Determination of the biaxial strain in its plane that yields a prescribed electron affinity in InClO (single layer)

Calculations with HSE06 in VASP 6.6.1 are used to find the biaxial strain in its plane for which InClO (single layer) attains an electron affinity of 4.61 eV, to within 0.02 eV. The calculations were carried out on structures that had already been relaxed with PBE. The settings considered here are restricted to -1.2, 0, +1.2 and +2.4 %.

The search is begun at 0 %, where 4.74 eV is found. The value is too high. To determine which way the setting should be changed, a further run is performed at -1.2 %, which gives 4.61 eV. The target is thus reached within the tolerance, and the search was completed after two runs.